We want the volume per atom of SiO2 (I-42d) to come to 12.26 Å³, within 0.20 Å³, and ask which pressure achieves this. The answer comes from PBE calculations in Quantum ESPRESSO. We can carry out runs at 0, 2.5, 5 and 7.5 GPa and at no other settings.

The first run, at 0 GPa, gives 15.53 Å³.

So far the value is too high. Physics gives a clear hint here: pressure lowers the volume per atom. Following that hint, we move to 5 GPa and obtain 13.11 Å³.

By a straight-line estimate from the two latest runs, we need about 6.8 GPa. The closest setting is 7.5 GPa, which gives 12.31 Å³.

This is within the tolerance, and the search ends here after three runs.